This example asks at which biaxial strain in the (100) plane the volume per atom of Ge2Se3S (C2) equals 28.899 Å³, to within 0.040 Å³. We answer it by calculations in VASP 6.6.1 with PBE. Calculations are available only at the following settings: -1, 0, +1 and +2 %.

The search begins at 0 %, where the result is 28.572 Å³.

The value so far is too low. Since stretching a crystal usually gives it more volume, the next setting should lie on the side this indicates, so we try +2 %. It gives 29.168 Å³.

A linear estimate from the last two runs puts the target at about +1.1 %. The nearest setting we can use is +1 %, and it gives 28.872 Å³.

With this, the target of 28.899 Å³ is met within the tolerance, and the search is complete.

The runs described above are set out in the next table, in the same order in which they were carried out.

| strain (%) | volume per atom (Å³) |
|---|---|
| 0 | 28.572 |
| 2 | 29.168 |
| 1 | 28.872 |